Among 12 crystals that contain carbon, we look for an elastic constant C11 of 333.06 GPa, within 10.00 GPa. One candidate at a time, r2SCAN calculations in the unnamed plane-wave code give the elastic constant C11. We start from the formation energy of each candidate, which earlier calculations provide. These values appear in the table below.

```
candidate	formation energy (eV/atom)
ThAl4C4 (I4/m)	-0.39
TiNb2CN2 (P-6m2)	-1.06
ThIn4C4 (I4/m)	0.58
Ga2CS (P6_3/mmc)	0.23
Si4SnC5 (I-4m2)	-0.07
HfTa2C3 (I4/mmm)	-0.89
VMoC (I-4m2)	-0.26
TaC (P-62m)	-0.23
Zr4C3N (Pm-3m)	-1.34
HfNbCN (P4/mmm)	-1.27
TaVWC2 (R3m)	-0.45
NbVCS (R3m)	-0.86
```

Earlier results for crystals that contain carbon show that those with a higher formation energy mostly have a lower elastic constant C11. We use this to guide the choice. We begin with TiNb2CN2 and obtain an elastic constant C11 of 526.43 GPa. We need a lower result, so we take TaC, with a higher formation energy of -0.23 eV/atom. The calculation gives 303.45 GPa. Fitting a straight line to the last two results gives about -0.34 eV/atom for the formation energy. The closest candidate left is ThAl4C4 (-0.39 eV/atom), which yields 331.02 GPa. This crystal matches the target of 333.06 GPa, and the search ends.